### Finding the biaxial strain in the (100) plane that gives NbCoRuMo (Pmmm) the right strain normal to the plane

This search looks for the biaxial strain in the (100) plane that brings the strain normal to the plane of NbCoRuMo (Pmmm) to -1.163 %, to within 0.100 %, using PBEsol in GPAW 26.7.0. Because runs can only be performed at -1, -0.5, +0.5 and +1 %, the question comes down to choosing among these settings.

The first run, at -0.5 %, gives 0.637 %.

It is known that a crystal that is stretched in a plane usually gets thinner across it. Since the value found so far is too high, the search shifts accordingly to +1 %, where the result is -1.201 %.

This is within the tolerance of the target value, so no further runs are needed.

Interpolation suggests that precisely -1.163 % corresponds to a setting of about +0.969 %.